Runs with PBEsol in Quantum ESPRESSO search for the biaxial strain in the (001) plane that brings the density of Ga2In4As3P3 (Cm) to 5.169 g/cm³, within 0.005 g/cm³. Runs are possible only at -1.5, -1, -0.5 and 0 %.

At −1.5 %, the first result is 5.206 g/cm³.

So far the result is too high, and stretching a crystal usually lowers its density. That points to −0.5 %, which gives 5.138 g/cm³.

A straight line through the last two runs reaches the target near −0.96 %. The nearest available setting is −1 %, which gives 5.172 g/cm³.

Close enough to 5.169 g/cm³. The search stops after three runs.

All runs described above are listed below in the order they were made.

| strain (%) | density (g/cm³) |
|---|---|
| −1.5 | 5.206 |
| −0.5 | 5.138 |
| −1 | 5.172 |